This section searches 14 films that contain oxygen for an electron affinity of 1.3 eV, with a tolerance of 0.1 eV. The electron affinity is calculated for each candidate in turn, with LDA in Quantum ESPRESSO. The crystal structures had been relaxed with r2SCAN before these calculations.

The table below lists the band gap of every candidate, taken from earlier calculations.

| candidate | crystal structure | film | band gap (eV) |
|---|---|---|---|
| TaNO(001) | P2_1/c | 10.3 Å | 1.80 |
| KClO3(010) | P2_1/m | 16.8 Å | 5.11 |
| MgZn2O3(010) | Imm2 | 19.4 Å | 1.54 |
| NaMoO3F(010) | P2_1/m | 7.4 Å | 3.20 |
| Cs2O(11-20) | R-3m | 6.2 Å | 0.74 |
| SnSiO4(010) | Cmmm | 12.9 Å | 1.61 |
| HfO2(100) | Pca2_1 | 10.4 Å | 4.12 |
| CsClO3(11-20) | R3m | 9.5 Å | 5.28 |
| BaGeO3(001) | P2_12_12_1 | 19.3 Å | 3.32 |
| ZnCdO2(11-20) | R3m | 6.9 Å | 0.84 |
| LiInSi2O6(001) | C2/c | 10.1 Å | 1.61 |
| MgO(10-10) | wurtzite | 14.3 Å | 2.91 |
| ZrGeO4(001) | I4_1/a | 10.5 Å | 3.80 |
| Y2O3(0001) | P-3m1 | 11.6 Å | 4.06 |

Among films that contain oxygen, a larger band gap has mostly gone with a smaller electron affinity in earlier results, and the search uses this as a guide.

The calculation for Cs2O(11-20), the first candidate, gives 2.0 eV.

To bring the value down, a crystal with a larger band gap is chosen: SnSiO4(010), at 1.61 eV. It gives 6.0 eV.

With SnSiO4(010), the value moved the wrong way despite the rule of thumb, showing that the band gap alone does not decide the outcome. The search continues from here. To bring the value down, a crystal with a larger band gap is chosen: CsClO3(11-20), at 5.28 eV. It gives 1.3 eV.

This is the crystal the search was looking for, found after three runs.